# Adjusting pressure to reach a target product of resistivity and mean free path in Li (bcc)

A series of PBE calculations in Elk was undertaken to establish the pressure at which the product of resistivity and mean free path of Li (bcc) lies within 0.04 ×10⁻¹⁶ Ω m² of 8.99 ×10⁻¹⁶ Ω m². The geometries were not relaxed in the present calculations. They had been relaxed earlier with PBEsol. Runs are possible at 0, 0.5, 1 and 2 GPa and at no other settings.

The initial run was made at 0 GPa and produced 9.41 ×10⁻¹⁶ Ω m². The first run used the setting at one end of the range, and its value came out too high. That leaves only the settings on one side, so 1 GPa is tried next. It gives 9.02 ×10⁻¹⁶ Ω m². The search is therefore complete, having required two runs in total.